Pressure required for a given band gap of Na3ScI6 (Fm-3m)

The aim is to find the pressure at which Na3ScI6 (Fm-3m) has a band gap of 2.063 eV, within 0.007 eV. The band gap is calculated with PBE in Quantum ESPRESSO. The available settings are restricted to 0, 1.5, 3, 4.5 and 6 GPa.

A first calculation at 6 GPa gives 2.021 eV. Because the starting setting lies at the edge of the range and its result is too low, the remaining settings all lie on one side. Of these, 4.5 GPa is run next and yields 2.061 eV. This meets the target of 2.063 eV within the tolerance, and the search is complete after two runs.